Calculations with PBEsol in VASP locate the pressure that brings the change in volume per atom of Fe3O4 (Fd-3m) to −4.01 %, within 0.10 %. The computed data cover only the settings 2, 4, 6 and 8 GPa.

Run one, at 4 GPa, gives −2.04 %. The value is too high, and one run does not show which way to go, so 2 GPa is tried next: −1.04 %. A linear estimate places the target at about 7.9 GPa. The run at the nearest setting, 8 GPa, yields −3.96 %. The result matches the target of −4.01 % within the tolerance, so the search ends after three runs.